This section identifies which of 13 films that contain gallium reaches an ionisation energy of 4.650 eV to within 0.060 eV. Each candidate is calculated in turn with PBE in the unnamed code. Earlier calculations provide the mean nearest-neighbour distance of each candidate, listed as follows.

\begin{tabular}{lrrr}
\hline
candidate & crystal structure & film & mean nearest-neighbour distance (Å) \\
\hline
GaIn4Bi5(100) & I-4m2 & 9.6 Å & 2.90 \\
BaCaGa4P4(11-20) & P-3m1 & 3.9 Å & 2.43 \\
AlGa4InN6(010) & Cm & 14.7 Å & 1.93 \\
GaP(110) & zinc blende & 7.8 Å & 2.36 \\
Ga3InSb4(11-20) & R3m & 11.2 Å & 2.70 \\
Sc3GaN4(100) & I4/mmm & 6.7 Å & 2.17 \\
AlGa2In2As5(11-20) & R3m & 8.4 Å & 2.52 \\
AlGaIn2N4(11-20) & P3m1 & 8.4 Å & 1.95 \\
AlGa2As2P(11-20) & P3m1 & 6.0 Å & 2.42 \\
GaAlSb2(11-20) & R3m & 13.2 Å & 2.68 \\
Ga2TeS2(100) & I4\_1md & 14.5 Å & 2.38 \\
Al2Ga3SbAs4(010) & Imm2 & 8.3 Å & 2.49 \\
Ga4SbAsP2(11-20) & R3m & 10.2 Å & 2.42 \\
\hline
\end{tabular}

Among films that contain gallium, a larger mean nearest-neighbour distance mostly goes with a lower ionisation energy, according to earlier results. The search uses this trend.

1. The first candidate is Ga4SbAsP2(11-20), with a calculated ionisation energy of 4.844 eV.
2. Since the result exceeds the target, the next candidate has a larger mean nearest-neighbour distance. This is AlGa2In2As5(11-20) (2.52 Å), which gives 5.030 eV.
3. The result for AlGa2In2As5(11-20) moved away from the target, against the rule of thumb, so the mean nearest-neighbour distance is not the only factor. The search continues. Being above the target, the result calls for a larger mean nearest-neighbour distance. The next candidate, GaAlSb2(11-20) at 2.68 Å, gives 4.648 eV.

GaAlSb2(11-20) meets the target with 4.648 eV, after three runs.